The aim is to find, among 9 crystals that contain selenium, one whose density of states near the Fermi level is 0.473 states/eV per atom within 0.010 states/eV per atom. Candidates are done one at a time, with AM05 in Elk 10.4.9. The crystal structures used here were relaxed beforehand with r2SCAN. The candidates and their known mean atomic mass are as follows:

| candidate | structure | mean atomic mass (u) |
|---|---|---|
| CdSe | rock salt | 96 |
| Ag4TeSe5 | I4/m | 95 |
| AgAu3Se2 | R-3m | 143 |
| CsNbSe3 | cubic perovskite | 93 |
| CdSnTeSe | P4/mmm | 109 |
| Au4TeSe5 | I4/m | 131 |
| CdSe | NiAs type | 96 |
| Sr2PdSe3 | Immm | 86 |
| Cu4TeSe5 | I4/m | 78 |

Earlier results on crystals that contain selenium give a trend. Where the mean atomic mass is higher, the density of states near the Fermi level is mostly lower. The choice of candidate follows it.

CdSe (NiAs type) goes first and gives 0.064 states/eV per atom.

This is below the target. A candidate with a lower mean atomic mass is needed, and Sr2PdSe3 (86 u) is chosen. It gives 0.516 states/eV per atom.

The linear estimate from the last two results is a mean atomic mass of about 87 u. Among the remaining candidates, CsNbSe3 is nearest, with 93 u. The result is 0.477 states/eV per atom.

Its value meets the target of 0.473 states/eV per atom. This is the crystal that was looked for.